# Reaching a chosen band gap in MgZnO2 (P-4m2) by adjusting the shear strain between [100] and [001]

For MgZnO2 (P-4m2), the shear strain between [100] and [001] giving a band gap of 1.95 eV within 0.01 eV is sought through AM05 calculations in SIESTA. Within this study, simulations are restricted to 0, +1.8, +3.6 and +5.4 %.

The first run, at 0 %, gives 1.99 eV.

An initial calculation at the limit of the range gave a value above the target. Only settings in one direction are therefore left, and +3.6 % follows with 1.95 eV.

This value is within the tolerance, and the search stops here after two runs.